AlN (wurtzite): determination of the thickness of a film with (10-10) faces that yields a specified mean nearest-neighbour distance

At which thickness of a film with (10-10) faces does AlN (wurtzite) attain a mean nearest-neighbour distance of 1.8624 Å, within 0.0020 Å? The question was addressed by a series of PBE calculations in CP2K. Calculations are available only at 8.1, 10.8, 13.5 and 16.3 Å.

Starting at 10.8 Å gave 1.8450 Å. Being below the target, this value calls for a second run to show which way to go. At 13.5 Å, 1.8558 Å was obtained.

The last step went in the right direction but not far enough, so the next run was made further on, at 16.3 Å. It gave 1.8631 Å. This lies within the tolerance, and the search was completed.

For reference, the runs described above are tabulated below in order of execution.

\begin{tabular}{lr}
\hline
thickness (Å) & mean nearest-neighbour distance (Å) \\
\hline
10.8 & 1.8450 \\
13.5 & 1.8558 \\
16.3 & 1.8631 \\
\hline
\end{tabular}